### Choice of volume per atom to reach a specified pressure for Ta (bcc)

The aim is to find the volume per atom at which the pressure of Ta (bcc) reaches 1.8 GPa, to within 0.8 GPa. This is answered with r2SCAN+rVV10 calculations in VASP. Only the settings 16.93, 17.65, 17.882, 18.371, 18.731 and 19.091 Å³ are available for these runs.

The search begins at 16.93 Å³, where the value is 13.2 GPa. It is known that a smaller volume means a higher pressure. With the present value too high, the search therefore moves to 18.371 Å³, which returns -4.2 GPa. Fitting a straight line to the last two results puts the target at roughly 17.87 Å³. The closest setting that can be used is 17.882 Å³, and it gives 1.3 GPa. That lies within tolerance of the target of 1.8 GPa, and the search stops after three runs.